## Films with (110) faces screened for a target ionisation energy

Which of 13 films with (110) faces has an ionisation energy of 6.0 eV, within 0.1 eV? The ionisation energy is calculated for one candidate at a time, with PBEsol in GPAW. The table below lists the band gap of every candidate, taken from earlier calculations.

```json
[
  {"candidate": "LiI(110)", "crystal structure": "rock salt", "film": "6.3 Å", "band gap (eV)": 3.24},
  {"candidate": "NaF(110)", "crystal structure": "rock salt", "film": "13.1 Å", "band gap (eV)": 5.00},
  {"candidate": "MgZnO2(110)", "crystal structure": "P4/mmm", "film": "10.6 Å", "band gap (eV)": 1.28},
  {"candidate": "Si2Ge(110)", "crystal structure": "C2/m", "film": "11.1 Å, H-capped", "band gap (eV)": 1.11},
  {"candidate": "CaTe(110)", "crystal structure": "rock salt", "film": "11.1 Å", "band gap (eV)": 1.24},
  {"candidate": "NaC(110)", "crystal structure": "I4_1/acd", "film": "11.9 Å", "band gap (eV)": 3.11},
  {"candidate": "Ge2N2O(110)", "crystal structure": "Cmc2_1", "film": "4.9 Å", "band gap (eV)": 1.94},
  {"candidate": "Li2S(110)", "crystal structure": "antifluorite", "film": "8.1 Å", "band gap (eV)": 3.53},
  {"candidate": "SrTe(110)", "crystal structure": "rock salt", "film": "9.4 Å", "band gap (eV)": 1.65},
  {"candidate": "GeO2(110)", "crystal structure": "I-42d", "film": "9.0 Å", "band gap (eV)": 2.14},
  {"candidate": "AlAgS2(110)", "crystal structure": "I-42d", "film": "8.0 Å", "band gap (eV)": 2.04},
  {"candidate": "BaTe(110)", "crystal structure": "rock salt", "film": "14.7 Å", "band gap (eV)": 1.27},
  {"candidate": "In2SbAs(110)", "crystal structure": "–", "film": "9 Å, Sb at the surface", "band gap (eV)": 0.61}
]
```

Among films with (110) faces, a larger band gap has mostly been found together with a higher ionisation energy in earlier results. The search makes use of this.

The first candidate is GeO2(110), and its ionisation energy comes out as 8.1 eV.

Since the value lies above the target, In2SbAs(110) follows, with its smaller band gap of 0.61 eV. It yields 4.5 eV.

A straight line through the last two results puts the target at a band gap of about 1.25 eV. Of the remaining candidates, CaTe(110) comes nearest (1.24 eV), and it gives 4.2 eV.

The calculation for CaTe(110) does not follow the rule of thumb, since it moved away from the target. The band gap alone is therefore not decisive, and the search continues. Since the value lies below the target, AlAgS2(110) follows, with its larger band gap of 2.04 eV. It yields 6.0 eV.

This agrees with the target of 6.0 eV within the tolerance, which identifies the crystal sought after four runs.